Goal: find, among 13 films with (10-10) faces, one with an ionisation energy of 7.3 eV (±0.1 eV). Each candidate is calculated in turn with HSE06@PBE in GPAW 26.7.0. Relaxation was done separately, with PBEsol. Here are the candidates with their band gap, taken from earlier calculations:

| candidate | crystal structure | film | band gap (eV) |
|---|---|---|---|
| Ga4InN5(10-10) | – | 14 Å, In at the surface | 1.6 |
| BaCa2F6(10-10) | P-3m1 | 7.0 Å | 7.9 |
| CsRbCl2(10-10) | P-3m1 | 8.0 Å | 5.8 |
| CdTe(10-10) | wurtzite | 11.9 Å | 2.0 |
| ZnTe(10-10) | P6_3mc | 11.1 Å | 2.2 |
| CdSe(10-10) | wurtzite | 7.4 Å | 2.1 |
| Zn3Te2Se(10-10) | – | 11 Å, Se at the surface | 2.4 |
| AlGa3In2N6(10-10) | P31m | 14.8 Å | 2.4 |
| Ga5InN6(10-10) | P31m | 9.7 Å | 2.6 |
| Cs5RbCl6(10-10) | P-3m1 | 4.2 Å | 4.8 |
| AlN(10-10) | – | 8 Å, Al at the surface | 3.8 |
| ZnO(10-10) | wurtzite | 11.2 Å | 2.6 |
| K2GeF6(10-10) | P-3m1 | 9.7 Å | 8.3 |

Earlier results for films with (10-10) faces show that a larger band gap mostly goes with a higher ionisation energy, which guides the choice here.

The first candidate is Cs5RbCl6(10-10), with an ionisation energy of 5.9 eV. Fell short. Next, K2GeF6(10-10), whose band gap is larger at 8.3 eV, gives 9.2 eV. Linear estimate: the target sits at a band gap near 6.3 eV. Of the remaining candidates, CsRbCl2(10-10) (5.8 eV) is closest, giving 7.3 eV. So this one matches 7.3 eV, and the search ends here.